Among 10 crystals of space group R-3c, the task is to identify a crystal whose formation energy equals -0.4370 eV/atom within 0.1000 eV/atom. Each candidate in turn is calculated with PBE in SIESTA 5.4.2.

The volume per atom of each candidate, known from earlier calculations, is listed in the table below.

| candidate | volume per atom (Å³) |
|---|---|
| Ba4PtO6 | 18.027 |
| Al2O3 | 8.801 |
| YAlO3 | 10.427 |
| LiNO3 | 10.027 |
| Ti2O3 | 10.571 |
| In2O3 | 13.504 |
| AgAu2Sn3 | 23.929 |
| Zr3C | 19.038 |
| Ga2O3 | 10.219 |
| CuAu2Sn3 | 22.446 |

Earlier results for crystals of space group R-3c indicate that a larger volume per atom mostly goes together with a higher formation energy. The choice of candidates was based on this.

The first calculation is made for AgAu2Sn3 and gives -0.0609 eV/atom. Since the result lies above the target, the next candidate should have a smaller volume per atom. This is CuAu2Sn3, with 22.446 Å³, and its calculation gives -0.0603 eV/atom. The result for CuAu2Sn3 moved away from the target, contrary to the rule of thumb, which shows that the volume per atom is not the only factor. The search nevertheless continues. With the result too high, Zr3C is chosen next for its smaller volume per atom of 19.038 Å³. It gives -0.4521 eV/atom. This crystal therefore meets the target of -0.4370 eV/atom, and no further candidates need to be examined.